# Finding a crystal with a chosen effective hole mass among crystals that contain gallium

Question: which of 13 crystals that contain gallium has an effective hole mass of 0.438 mₑ, within 0.006 mₑ? The effective hole mass is calculated one candidate at a time with GLLB-SC in GPAW. All geometries come from a prior relaxation with r2SCAN+D3(BJ).

Known band gaps of the candidates, from earlier calculations:

| candidate | structure | band gap (eV) |
|---|---|---|
| Ga2SeS | P6_3mc | 2.28 |
| Ga4Se3S | Cm | 2.01 |
| Al2Ga6Te3Se3S2 | Pm | 1.68 |
| GaSe | P-6m2 | 1.75 |
| Ga6TeSe5 | Cm | 1.56 |
| Ga4TeSe3 | P2/m | 1.37 |
| GaInSe2 | P-6m2 | 1.27 |
| Ga2TeSe | Cm | 1.82 |
| GaInSe2 | P3m1 | 1.17 |
| GaSe | P6_3mc | 1.74 |
| GaSe | R3m | 1.75 |
| Ga3InSe4 | Cm | 1.43 |
| Ga2TeSe | P6_3mc | 1.09 |

Earlier results for crystals that contain gallium show that those with a larger band gap mostly have a larger effective hole mass. This guides the choice of the next candidate.

The first candidate is Ga6TeSe5. Its effective hole mass comes out as 0.324 mₑ. Too low, so a crystal with a larger band gap is next: Ga2SeS (band gap 2.28 eV). It gives 0.441 mₑ. This crystal matches the target within the tolerance, which ends the search after two runs.